Calculations with MACE-MPA-0+D3(BJ) in MACE 0.3.16 are used to identify which of 12 crystals of space group P4/mmm reaches a mean nearest-neighbour distance of 3.38 Å, within 0.04 Å. The candidates are treated one at a time.

The table below gives the known mean atomic mass of every candidate.

| candidate | mean atomic mass (u) |
|---|---|
| TaNbTl2O6 | 77.9 |
| Ba2TeSe | 120.3 |
| YBi2BrO4 | 81.3 |
| Ba2Ti3PbO9 | 51.3 |
| Sr2SeS | 71.6 |
| K2PtI4 | 111.6 |
| BaSrSO | 68.3 |
| Rb2PtCl4 | 72.5 |
| ScPb2BiO6 | 76.4 |
| Ti2SnPb3O9 | 65.3 |
| Mg2TaAlO6 | 35.3 |
| TiPbTeO2 | 82.9 |

Earlier results for crystals of space group P4/mmm show that those with a higher mean atomic mass mostly also have a larger mean nearest-neighbour distance, and this guides the choice among the candidates.

The first calculation, for TaNbTl2O6, yields 2.20 Å.

Since the value is too low, the next candidate should have a higher mean atomic mass. Ba2TeSe, with 120.3 u, gives 3.40 Å.

With this value close to 3.38 Å, the search has found its crystal after two runs.